The task was to find the biaxial strain in the (0001) plane at which the band gap of LaLuAl2O6 (R32) reached 4.75 eV, within 0.02 eV. This was determined with PBE calculations in Quantum ESPRESSO. The calculations could be set up at 0, +1, +2 and +3 % and at no other settings.

A first calculation at 0 % returned 4.93 eV.

The initial setting was at one end of the range, and the result was too high. All remaining candidates lay on one side of it. The next run used +2 % and gave 4.79 eV.

A straight line through the last two runs reached the target at about +2.6 %. The nearest available setting was +3 %, which gave 4.69 eV.

The search was closed with no setting inside the tolerance. Results for +2 % and +3 %, which were neighbours in the available set, lay on either side of 4.75 eV. +2 % gave the closer value, 4.79 eV. A straight-line fit between them reached the target at approximately +2.4 %.